# Density of states near the Fermi level of Pt (fcc) as a function of share of Pt replaced by Ni

Calculations with Quantum ESPRESSO 7.5 at the LDA level are used to find the share of Pt replaced by Ni at which Pt (fcc) has a density of states near the Fermi level of 1.56 states/eV per atom ± 0.01 states/eV per atom. Before the property calculations, each structure was relaxed with r2SCAN. Calculations are available only at 0, 3.7, 6.25 and 12.5 %.

The search starts at 12.5 %, which gives 1.69 states/eV per atom. After the first run, at a boundary setting, the value exceeded the target. The search continues on the one remaining side with 3.7 %, which yields 1.59 states/eV per atom. A linear estimate based on the last two runs gives 1.1 %. The closest available setting is 0 %. It yields 1.56 states/eV per atom. The result matches 1.56 states/eV per atom within the tolerance. The search ends after three runs.